Question: which biaxial strain in the (010) plane gives Hf2SnPbO6 (Amm2) a mean nearest-neighbour distance of 2.0975 Å, within 0.0006 Å? It is answered by runs with SevenNet-0 in SevenNet 0.13.0. Runs can be done only at -1, 0, +1 and +2 %.

The first run, at 0 %, gives 2.0903 Å. Here the value is too low. It is known that stretching a crystal usually moves its atoms apart, so +1 % is chosen next. The run gives 2.0944 Å.

Next comes +2 %, the available setting nearest to +1.8 %, where a straight line through the last two runs reaches the target. It gives 2.0975 Å. This meets the target: +2 % gives 2.0975 Å, after three runs.